# Searching among films with (11-20) faces for a chosen electron affinity

Which of 11 films with (11-20) faces reaches an electron affinity of 3.71 eV, within 0.10 eV? We compute candidates one by one using revPBE+D3(BJ) in CP2K 2026.2. We take structures that were relaxed beforehand with PBE, not with the method of these calculations.

For each candidate, the band gap is already known from earlier calculations. The table collects these values.

```
candidate	crystal structure	film	band gap (eV)
GaInCu2O4(11-20)	P-3m1	8.0 Å	0.2
Cs2RbTlI4(11-20)	–	11 Å, Tl at the surface	3.6
ZnCdSe2(11-20)	R3m	4.2 Å	2.3
Al2AsP(11-20)	R3m	6.0 Å	0.4
GaIn4Sb3As2(11-20)	R3m	4.5 Å	1.3
AlGaO3(11-20)	R-3	7.4 Å	2.2
InBP2(11-20)	R3m	7.4 Å	0.6
AlH3(11-20)	R-3c	6.7 Å	2.3
Si2GeC(11-20)	R3m	3.6 Å	0.9
CsRbI2(11-20)	–	11 Å, Rb at the surface	3.6
AlB3N4(11-20)	P3m1	4.1 Å	1.8
```

The choice follows a trend from earlier results: in films with (11-20) faces, the band gap and electron affinity mostly move in opposite directions, so a larger band gap points to a smaller electron affinity.

The calculation for InBP2(11-20), our first pick, gives 4.28 eV. The result lies above the target. Next is GaIn4Sb3As2(11-20), whose band gap is larger (1.3 eV), and it yields 3.65 eV. The result meets the target of 3.71 eV, so this crystal is the answer.